Which of the 8 crystals of space group P-43m that contain selenium has an elastic constant C44 of 11.7 GPa, to within 0.6 GPa? Calculations with PET-OMat-S in UPET answer this, taking one candidate at a time.

Values of mean nearest-neighbour distance for the candidates, from earlier calculations:

| candidate | mean nearest-neighbour distance (Å) |
|---|---|
| Mg3Ag2Se4 | 2.66 |
| Hg4SeS3 | 2.62 |
| Cd4SeS3 | 2.59 |
| Mg4TeSe3 | 2.64 |
| Cu3AsSe4 | 2.42 |
| ZnCd3Se4 | 2.57 |
| Zn4SeS3 | 2.38 |
| Na3YZnSe4 | 2.72 |

Earlier results for crystals of space group P-43m that contain selenium show that those with a larger mean nearest-neighbour distance mostly have a lower elastic constant C44. This guides the choice of the next candidate. The first candidate is ZnCd3Se4, with an elastic constant C44 of 25.0 GPa. The result exceeds the target. The next candidate has a larger mean nearest-neighbour distance: Na3YZnSe4 (2.72 Å), giving 0.2 GPa. A linear estimate gives about 2.65 Å for the mean nearest-neighbour distance required. Among the candidates not yet calculated, Mg4TeSe3 is closest at 2.64 Å. Its result is 19.8 GPa. A straight line through the last two results puts the target at a mean nearest-neighbour distance of about 2.67 Å. Of the crystals left, Mg3Ag2Se4 comes nearest, with 2.66 Å, and gives 14.3 GPa. The search ends without a result. From the results so far and the rule that guided the search, the wanted crystal should have a mean nearest-neighbour distance between 2.66 Å and 2.72 Å. No untried candidate lies in this range. The closest result is that of Mg3Ag2Se4, 14.3 GPa.